**Finding the biaxial strain in the (001) plane at which TiGa (P4/mmm) reaches a target strain normal to the plane**

For TiGa (P4/mmm), we look for the biaxial strain in the (001) plane that brings the strain normal to the plane to 2.396 %, within 0.200 %. The runs are done with PBE in GPAW. Runs can only be done at -2.4, -1.2, +1.2 and +2.4 %. Nothing in between is available.

At +1.2 %, the first calculation yields −1.182 %. So far the result is too low. It is known that a crystal that is stretched in a plane usually gets thinner across it. This points to −1.2 % as the next setting, and it gives 1.183 %. Joining the last two results by a straight line gives about −2.4 % for the target. At −2.4 %, the nearest setting, the result is 2.417 %. That is close enough to the target of 2.396 %, so the search stops here after three runs.

All runs from this section appear below in the order of calculation.

```
strain (%)  normal strain (%)
1.2                    −1.182
−1.2                    1.183
−2.4                    2.417
```